# Screening crystals that contain gallium for a specified Young's modulus

Which of 12 crystals that contain gallium has a Young's modulus of 116.1 GPa, to within 6.0 GPa? To answer this, the Young's modulus is calculated with PET-OMat-S in UPET 0.3.1 for one candidate at a time. The mean nearest-neighbour distance of each candidate is known from earlier calculations and is listed below.

| candidate | structure | mean nearest-neighbour distance (Å) |
|---|---|---|
| Al3GaSb2As2 | Amm2 | 2.56 |
| Ga2InAs3 | P3m1 | 2.52 |
| Ga2In3As2N3 | Imm2 | 2.25 |
| Ga4Fe | Im-3m | 2.41 |
| AlGaAu | half-Heusler | 2.65 |
| Y3Sc4GaN8 | Pm | 2.23 |
| YGa2Pt2 | I4/mmm | 2.64 |
| AlGa4Sb5 | Imm2 | 2.69 |
| AlGa3InSb4As | Cm | 2.64 |
| GaIn2SbAs2 | I-4m2 | 2.65 |
| GaIn5Sb5As | Cm | 2.77 |
| AlGa2BP2N2 | Pm | 1.87 |

For crystals that contain gallium, earlier results suggest that a larger mean nearest-neighbour distance usually accompanies a lower Young's modulus, and the candidates are chosen with this in mind.

AlGa3InSb4As is calculated first and gives 66.1 GPa.

This result is too low, so a crystal with a smaller mean nearest-neighbour distance is taken next: Ga4Fe, with a mean nearest-neighbour distance of 2.41 Å. It gives 115.4 GPa.

With this value, the crystal meets the target of 116.1 GPa and the search is complete after two runs.